**The maximum zone-centre phonon frequency without LO shift of crystals that contain lead and the search for a target value**

The question is which of 16 crystals that contain lead has a maximum zone-centre phonon frequency without LO shift within 30 cm⁻¹ of 202 cm⁻¹. Calculations with SevenNet-0 in SevenNet 0.13.0 are made for one candidate after another.

Earlier calculations provide the volume per atom of the candidates. The following table summarises them.

| candidate | volume per atom (Å³) |
|---|---|
| HfNb2Pb3O9 (Cmmm) | 14.05 |
| MgFePbH6 (F-43m) | 8.92 |
| CaHf2PbO6 (Pmm2) | 14.29 |
| TiTaPb2O6 (P4/mmm) | 13.22 |
| Pb2SeS (P-4m2) | 38.00 |
| ZrAl2PbSe6 (I-42m) | 22.94 |
| TiPbBi2O6 (Pmm2) | 17.53 |
| AuSi2Pb2 (Aea2) | 23.40 |
| Sr3PbF8 (Pm-3m) | 17.05 |
| Pb3SeS2 (P-3m1) | 28.08 |
| SrPbO3 (cubic perovskite) | 15.79 |
| Cu5Pb2O6 (P-31m) | 13.93 |
| HgPb5Se2S4 (P-6m2) | 34.02 |
| BaZrSnPbO6 (P4mm) | 14.84 |
| Ba2TiPbO6 (P4mm) | 15.08 |
| HfTiPb2Se6 (Pmm2) | 29.63 |

For crystals that contain lead, earlier results link volume per atom and maximum zone-centre phonon frequency without LO shift. Those with a larger volume per atom mostly have a lower maximum zone-centre phonon frequency without LO shift. This relation guides the choice. Beginning with ZrAl2PbSe6, the calculated maximum zone-centre phonon frequency without LO shift is 310 cm⁻¹. Since the result is too high, AuSi2Pb2 is chosen next for its larger volume per atom of 23.40 Å³. It yields 389 cm⁻¹. The rule of thumb fails for AuSi2Pb2, whose result moved away from the target. The volume per atom does not determine everything. Since the result lies above the target, a crystal with a larger volume per atom is taken next: Pb3SeS2, at 28.08 Å³, which gives 221 cm⁻¹. This value is within the tolerance. The search thus ends after three runs with this crystal.